For FeSe (NiAs type), the aim is to locate the share of Se replaced by As at which the lattice parameter c equals 5.0191 Å within 0.0009 Å. The runs below were done with PBE in VASP. For this question the available runs cover 0, 6.25, 12.5 and 25 % only.

A first calculation at 12.5 % returns 5.0011 Å.
This is too low, and since a single run does not show which way to go, a second one is made at 0 %, giving 5.0194 Å.
This result lies within the tolerance, and the search ends.
By interpolation, a setting of about 0.20 % would give exactly 5.0191 Å.